**Adjusting share of Ni replaced by Pd to reach a target lattice parameter c in Ni3Pt2 (C2/m)**

The aim is to find the share of Ni replaced by Pd at which the lattice parameter c of Ni3Pt2 (C2/m) reaches 6.09 Å, within 0.02 Å, using PBEsol calculations in VASP. We can run the calculations at 0, 33.3, 66.7 and 100 %, and at no other settings.

At 33.3 %, the first result is 5.85 Å. The result lies below the target. To find out which way to move, a second run is made at 66.7 %, giving 6.05 Å.

Going further in the same direction, the run at 100 % gives 6.16 Å. No available setting gives a result within the tolerance. The target 6.09 Å falls between the results for 66.7 % and 100 %, two neighbours, and 66.7 % comes closest at 6.05 Å. Interpolating in a straight line gives about 79 %.

The table below lists every run described above, in the order in which it was made.

```
share replaced (%)  c (Å)
33.3                 5.85
66.7                 6.05
100                  6.16
```